This section determines, by calculation with HSE06+D3 in VASP 6.6.1, the pressure that gives InBi3S6 (R3m) a density of 6.23 g/cm³ to within 0.02 g/cm³. At settings other than 0, 0.5, 1 and 1.5 GPa, no runs could be done.

Starting at 0 GPa, one obtains 6.10 g/cm³. The current result is too low, and pressure raises the density. This fixes the side on which the next setting is chosen. At 1 GPa the calculation gives 6.31 g/cm³.

A straight line through the last two runs reaches the target at about 0.62 GPa. The nearest available setting is 0.5 GPa, which gives 6.23 g/cm³. This lies within the tolerance, and the search ends after three runs.

For reference, the complete sequence of runs is given below.

| pressure (GPa) | density (g/cm³) |
|---|---|
| 0 | 6.10 |
| 1 | 6.31 |
| 0.5 | 6.23 |